**Finding the right biaxial strain in the (001) plane for a chosen mean nearest-neighbour distance in Al2In5As6P (Imm2)**

The aim here is to find the biaxial strain in the (001) plane at which Al2In5As6P (Imm2) has a mean nearest-neighbour distance of 2.5480 Å, give or take 0.0008 Å, using calculations with PBEsol in VASP. Only certain settings are open to the calculations here, namely -1.5, -1, -0.5 and 0 %.

Starting at 0 %, we obtain 2.5577 Å. Because stretching a crystal usually moves its atoms apart, a value that is too high points towards -1 %. Running that setting yields 2.5497 Å. The direction was right but the step too short, so the next run goes further, to -1.5 %, and yields 2.5458 Å. The search ends without a match. The target of 2.5480 Å lies between the results for -1.5 % and -1 %, which are neighbouring settings, but neither comes within the tolerance. The closer of the two is -1 %, at 2.5497 Å, and a straight line between the two results would reach the target at about -1.22 %.